# Selecting from crystals of space group Amm2 by density

Using PBE in the unnamed plane-wave code, we calculate the density of 11 crystals of space group Amm2 one at a time until we find one that reaches 5.928 g/cm³ within 0.100 g/cm³. We already know the mean atomic mass of all the candidates, and it is given in the following table.

```
candidate   mean atomic mass (u)
ZrMoSi2Ge2                  64.8
ZrWO5                       50.7
Ba2ZrTiO6                   51.0
TiNbGe4                     71.9
TiWO5                       44.5
Mn5FeSn2                    71.0
ZrGePb2O6                   67.4
Fe2WB3                      54.7
Ga3InN4                     47.5
HfWO5                       63.2
Mn3Co3Sn2                   72.4
```

Earlier results for crystals of space group Amm2 show that those with a higher mean atomic mass mostly have a higher density, and this guides our choice among the candidates.

The search opens with ZrWO5, whose calculated density is 5.780 g/cm³.

Since the value is too low, the search turns to a higher mean atomic mass, choosing Fe2WB3 (54.7 u). It gives 10.095 g/cm³.

A linear estimate from the last two results places the target near a mean atomic mass of 50.8 u. Among those left, Ba2ZrTiO6 comes closest with 51.0 u, and the calculation gives 5.890 g/cm³.

That falls within the tolerance, so the search ends here with this crystal after three runs.